Out of 9 crystals that contain oxygen, the goal is one with a density of 8.711 g/cm³, within 0.100 g/cm³. Candidates are calculated one after another with MACE-MPA-0 in MACE. Here are the candidates with their mean atomic mass, which is known beforehand.

```
candidate          mean atomic mass (u)
ScNbO4 (P-4m2)                       34
Lu4Y2O9 (R3)                         68
SrLaTi2O6 (I-42m)                    42
W2MoS6O3 (Cmmm)                      59
TlBiSeO (C2/m)                      127
LaSc2FeO6 (I-42m)                    38
HfCd2SiO6 (Cm)                       53
Y5Al3O12 (P-1)                       36
Lu3MgO (Pm-3m)                      113
```

Among crystals that contain oxygen, a higher mean atomic mass has mostly gone together with a higher density in earlier results, and we can use that to pick candidates. First up is SrLaTi2O6, with a density of 5.632 g/cm³. We are below the target, so I chose Lu3MgO, which has a higher mean atomic mass (113 u). The calculation gives 8.732 g/cm³. So this crystal is the one, found after two runs.